Suppose we need the basal-plane lattice thermal conductivity at 300 K of KLiSe (P4/nmm) to be 7.6 W/(m K), within 0.2 W/(m K). We find the pressure that achieves this by calculating with PBEsol in GPAW at one setting after another. Runs were not possible at arbitrary settings. We could use 0, 1.5, 3 and 4.5 GPa and no others.

To start, we try 0 GPa, which gives 4.4 W/(m K).

With the starting setting at one extreme and its result too low, the remaining options all lay in one direction. Following that direction, 3 GPa was run next and gave 7.6 W/(m K). This meets the target within the tolerance, and the search stops here. All together, two runs were made.